Goal: find the share of W replaced by Nb at which the lattice parameter c of Ta3W5 (Pmmm) reaches 9.15 Å, within 0.01 Å. Calculations with optB88-vdW in SIESTA 5.4.2 are used to answer this. We can run at 0, 20, 60, 80 and 100 %, with nothing in between.

A first run is made at 100 % and gives 9.37 Å. With the starting run at the edge of the range and its value too high, all remaining candidates lie on one side. Result for 80 %: 9.32 Å. From the last two runs, a linear estimate gives roughly 12 %. The closest setting that can be run is 20 %, and it yields 9.24 Å. Not far enough yet. Continuing to 0 % yields 9.15 Å. That is within tolerance, so the search stops here.